The search varies the biaxial strain in the (100) plane until the strain normal to the plane of RuAs4 (P2_1/c) matches -0.81 % within 0.20 %, using PBE in CP2K. Only the settings -2, -1, +1 and +2 % are available for this search.

The initial setting is +2 %, and the result is -1.66 %. The current value is too low. It is known that a crystal that is stretched in a plane usually gets thinner across it. This points the search to -1 %, and the run there gives 0.85 %. A linear estimate from the last two runs puts the target near +1.0 %. The run at +1 %, the closest setting available, gives -0.84 %. This meets the target of -0.81 % within the tolerance, so no further run follows.